This search looks for the biaxial strain in the (11-20) plane giving MgTiB2O6 (R-3) a mean nearest-neighbour distance of 1.5138 Å, with a tolerance of 0.0006 Å. Each run is a PBE calculation in VASP. We can run at -1.6, -0.8, 0, +0.8 and +1.6 % and at no other settings.

We begin at +0.8 %, which gives 1.5240 Å. Because stretching a crystal usually moves its atoms apart, and the current value is too high, 0 % is the setting to try next. It gives 1.5230 Å. The last step went the right way but not far enough, so the next run is at -1.6 %, further on. It gives 1.5137 Å. This meets the target of 1.5138 Å to within the tolerance, and the search ends.